Using CP2K with PBE, runs for Sr2ZrO4 (I4/mmm) at different values of pressure are made until the lattice parameter c comes within 0.0200 Å of 12.5029 Å. Available settings for the runs: 0, 4, 8 and 12 GPa, and no others.

At 0 GPa, the first calculation returns 12.8514 Å. Result too high at this point. It is known that pressure usually shortens the lattice parameters. Following that, 4 GPa was tried and gave 12.7184 Å. A straight line through the last two runs reaches the target near 10.5 GPa. The nearest available setting is 12 GPa, which gives 12.4953 Å. This meets the tolerance. Search finished.